### Search among crystals that contain lithium for a given maximum zone-centre phonon frequency without LO shift

Search among 13 crystals that contain lithium for a maximum zone-centre phonon frequency without LO shift of 352 cm⁻¹, tolerance 9 cm⁻¹. Each candidate run separately with PBE in SIESTA 5.4.2.

Known from earlier runs: the volume per atom of each candidate. See the table.

\begin{tabular}{lr}
\hline
candidate & volume per atom (Å³) \\
\hline
Na5LiS6 (Amm2) & 22.273 \\
LiI (wurtzite) & 33.711 \\
Li3Sb (Fm-3m) & 17.743 \\
LiAl (Fd-3m) & 16.139 \\
Li2CdSn (Heusler) & 18.808 \\
Li6CS (P-6m2) & 12.651 \\
LiWO3 (R-3c) & 10.758 \\
LiBiO3 (R-3) & 13.316 \\
LiMgPdSn (F-43m) & 17.520 \\
Li2Ag (R3m) & 17.525 \\
Li2La (P6/mmm) & 26.847 \\
NaLiS (P6\_3/mmc) & 18.132 \\
LiNbSO (Pmm2) & 15.516 \\
\hline
\end{tabular}

Among crystals that contain lithium, earlier results link a larger volume per atom to a lower maximum zone-centre phonon frequency without LO shift in most cases. The choice follows this. Run 1 is LiAl. Its maximum zone-centre phonon frequency without LO shift comes out at 380 cm⁻¹. The value is too high. With a larger volume per atom of 17.520 Å³, LiMgPdSn is next and gives 360 cm⁻¹. This is the one. We stop here.